On the biaxial strain in the (0001) plane required for a chosen maximum zone-centre phonon frequency without LO shift in Si3Ge (P3m1)

The aim is to find the biaxial strain in the (0001) plane that brings the maximum zone-centre phonon frequency without LO shift of Si3Ge (P3m1) to 464.5 cm⁻¹ with a tolerance of 3.0 cm⁻¹. Calculations are carried out at the PBE level in VASP. No settings other than -3, -1.5, 0, +1.5 and +3 % were included in the calculations.

The search begins at 0 %, where the value is 481.1 cm⁻¹.

As the result lies above the target and the direction of change is not yet known, a second calculation is carried out at +1.5 %. It gives 464.4 cm⁻¹. This value meets the target within the tolerance, and no further calculations are required.